Which crystal has a longitudinal speed of sound of 7.129 km/s, within 0.100 km/s? There are 14 crystals that contain lutetium to choose from. We calculate the longitudinal speed of sound for one at a time, with PET-OMat-S in UPET 0.3.1. Start with what is known. Earlier calculations give the following volumes per atom for the candidates.

| candidate | structure | volume per atom (Å³) |
|---|---|---|
| LuFeBi2O6 | R3 | 14.081 |
| LuPt5 | P6/mmm | 18.164 |
| CsLuS2 | R-3m | 28.139 |
| LuTlSe2 | R-3m | 28.461 |
| LuN | rock salt | 13.428 |
| Ba2LuNbO6 | Fm-3m | 15.131 |
| Lu5Y2GaN8 | P4/mmm | 13.442 |
| LuCu5 | P6/mmm | 14.494 |
| LuIn3C3 | P6_3/mmc | 16.286 |
| LuCoRh | Imma | 15.954 |
| Lu5Sn3 | P6_3/mcm | 26.538 |
| Lu2Se3 | Immm | 27.687 |
| Lu2YCd3 | P-3m1 | 25.305 |
| LaLuB4C4 | P4/m | 10.706 |

What do earlier results tell us? For crystals that contain lutetium, the longitudinal speed of sound is mostly lower when the volume per atom is larger. We pick candidates with this in mind. For Ba2LuNbO6, the first candidate, we get 6.017 km/s. The result lies below the target. So we turn to LaLuB4C4, which has a smaller volume per atom of 10.706 Å³. Its value is 7.075 km/s. So this is the crystal we wanted. The search took two runs.